The minimum direct gap of crystals that contain phosphorus: a targeted search

This protocol describes a search through 13 crystals that contain phosphorus for a minimum direct gap of 0.692 eV, within 0.100 eV. The candidates are calculated one by one with SIESTA at the PBEsol+D3 level.

For each candidate, the volume per atom is known from previous calculations, as listed here.

<table>
<tr><th>candidate</th><th>structure</th><th>volume per atom (Å³)</th></tr>
<tr><td>BP</td><td>zinc blende</td><td>11.683</td></tr>
<tr><td>Al3In2As3P2</td><td>R3m</td><td>23.867</td></tr>
<tr><td>AlIn4AsP4</td><td>Cm</td><td>24.800</td></tr>
<tr><td>Ga2InP3</td><td>P6_3mc</td><td>21.869</td></tr>
<tr><td>In3AsP2</td><td>Imm2</td><td>26.299</td></tr>
<tr><td>MgBe2P2</td><td>P-3m1</td><td>13.783</td></tr>
<tr><td>Al6SbAs2P3</td><td>Cm</td><td>22.470</td></tr>
<tr><td>Ga6Sb2As3P</td><td>Pmm2</td><td>24.076</td></tr>
<tr><td>Al2PN</td><td>Cm</td><td>14.720</td></tr>
<tr><td>In5As2P3</td><td>R3m</td><td>26.499</td></tr>
<tr><td>Al2SbP</td><td>P3m1</td><td>24.550</td></tr>
<tr><td>Al2BP3</td><td>P3m1</td><td>17.404</td></tr>
<tr><td>Ga3AsP2</td><td>Imm2</td><td>20.977</td></tr>
</table>

To guide the choice, we rely on a trend seen in earlier results for crystals that contain phosphorus: where the volume per atom is larger, the minimum direct gap is mostly smaller.

We begin with In5As2P3. Result: 0.179 eV. The value falls short of the target. A candidate with a smaller volume per atom is Ga6Sb2As3P (24.076 Å³), and its result is 0.280 eV. Linear estimate from the last two points: a volume per atom of about 14.192 Å³. The closest remaining candidate is MgBe2P2, at 13.783 Å³, and it yields 2.692 eV. A straight line through the last two results puts the target at a volume per atom of about 22.318 Å³. Of the remaining candidates, Al6SbAs2P3 (22.470 Å³) comes nearest. It gives 0.746 eV. Hence this crystal is the one we set out to find, and the search ends.